Which pressure gives BaO (NiAs type) a mean nearest-neighbour distance of 2.60 Å, within 0.01 Å? Runs with PBEsol in VASP 6.6.1 are used to find it. Runs are available only at 0, 4, 8, 12 and 16 GPa.

At 0 GPa, the first run gives 2.71 Å.

So far the result is too high. Because pressure usually brings the atoms closer together, the search moved to 4 GPa. That run gave 2.67 Å.

A straight line through the last two runs reaches the target at about 11.0 GPa. The nearest available setting is 12 GPa. It gives 2.60 Å.

The search finished after three runs. The last result is within the tolerance.